Searching among films that contain nitrogen for a wanted ionisation energy

There are 11 films that contain nitrogen to choose from. The target is an ionisation energy of 7.239 eV, with a tolerance of 0.100 eV. The candidates are calculated one after another with HSE06 in VASP 6.6.1. Before these calculations, all structures were relaxed with PBE.

Earlier calculations give the band gap for every candidate. We collect them in the following table.

<table>
<tr><th>candidate</th><th>crystal structure</th><th>film</th><th>band gap (eV)</th></tr>
<tr><td>YAlN2(11-20)</td><td>R3m</td><td>6.8 Å</td><td>2.3</td></tr>
<tr><td>InAlN2(11-20)</td><td>P3m1</td><td>8.3 Å</td><td>2.0</td></tr>
<tr><td>GeSnN2(010)</td><td>Ima2</td><td>11.7 Å</td><td>1.3</td></tr>
<tr><td>ScGaN2(11-20)</td><td>P3m1</td><td>5.1 Å</td><td>2.5</td></tr>
<tr><td>Ge2N2O(110)</td><td>Imm2</td><td>5.9 Å</td><td>2.6</td></tr>
<tr><td>YScN2(100)</td><td>–</td><td>8 Å, Y at the surface</td><td>0.8</td></tr>
<tr><td>ScN(001)</td><td>–</td><td>11 Å, Sc at the surface</td><td>1.0</td></tr>
<tr><td>ZrSiN2O(010)</td><td>Cc</td><td>5.7 Å</td><td>3.7</td></tr>
<tr><td>SrMg2N2(11-20)</td><td>P-3m1</td><td>3.6 Å</td><td>1.3</td></tr>
<tr><td>NaGeN(11-20)</td><td>P6_3mc</td><td>9.3 Å</td><td>1.6</td></tr>
<tr><td>YSc2GaN4(110)</td><td>–</td><td>10 Å, Ga at the surface</td><td>0.9</td></tr>
</table>

The choice of candidate follows earlier results. For films that contain nitrogen, the band gap and the ionisation energy mostly rise together. The search begins with YSc2GaN4(110). Its ionisation energy is 5.254 eV. The result falls short of the target. The next crystal needs a larger band gap. InAlN2(11-20) fits this with 2.0 eV. Its result is 5.981 eV. The last result is below the target. So I looked for a larger band gap. Ge2N2O(110) has a band gap of 2.6 eV and gives 7.308 eV. The search ends with Ge2N2O(110). Its value of 7.308 eV meets the target.